We search 12 crystals of three elements for one with a mean nearest-neighbour distance of 2.6207 Å, within 0.0300 Å. Each candidate is calculated in turn with PBE in VASP. Each candidate's mean atomic mass is available in advance, as listed below.

```
candidate,mean atomic mass (u)
TiMoN2 (Cc),42.96
Mg4CdTe5 (R3m),84.76
LiInSe2 (I-42d),69.93
CaSn3S4 (Pm-3m),65.56
Mg3Cd4O7 (R3m),45.32
Ba3BiP (P-6m2),130.39
Al2SiO5 (Cmcm),20.26
KNiS2 (C2/c),40.48
NbTlSi2 (P6_3mc),88.36
Zn3SeS2 (Cm),56.54
Al3BAs4 (P-4m2),48.93
GaCu6Bi (Pmm2),82.50
```

In earlier results for crystals of three elements, a higher mean atomic mass usually came with a larger mean nearest-neighbour distance. The search makes use of this.

The first candidate is Al3BAs4, and its mean nearest-neighbour distance comes out as 2.3658 Å.

That falls short. A crystal with a higher mean atomic mass is next, namely LiInSe2 at 69.93 u, giving 2.5861 Å.

The result is below the target. Next is GaCu6Bi, with a higher mean atomic mass of 82.50 u, which gives 2.5837 Å.

The rule of thumb fails for GaCu6Bi, whose result lies further from the target. So the mean atomic mass is only part of the story, and we go on. We need a higher value, so we choose NbTlSi2 with its higher mean atomic mass of 88.36 u. It gives 2.6027 Å.

This is the crystal we were after, which ends the search after four runs.